This brief searches 9 crystals that contain tungsten for an elastic constant C11 of 242.43 GPa within 2.00 GPa. Candidates are calculated one by one with PET-OMAD-S+D3(BJ) in UPET 0.3.1.

Earlier calculations give the following volume per atom for each candidate.

```
candidate	structure	volume per atom (Å³)
WPBr	R3m	18.062
W2Mo2TeS7	P3m1	17.152
W4TeS7	P3m1	17.258
WMoTe2S2	P-6m2	19.335
W4Te3Se5	P3m1	20.305
WMo3S8	P-6m2	16.336
W2Mo2TeSe6S	P3m1	18.922
WMoSe2S2	P-6m2	17.480
GaWBiO6	P312	12.444
```

Earlier results for crystals that contain tungsten show that those with a larger volume per atom mostly have a lower elastic constant C11, which guides the choice. Starting with W4Te3Se5, the calculated elastic constant C11 is 207.93 GPa. As the value is below the target, W4TeS7 is chosen next for its smaller volume per atom of 17.258 Å³. It yields 241.81 GPa. That matches the target of 242.43 GPa within the tolerance, so this is the crystal looked for, found after two runs.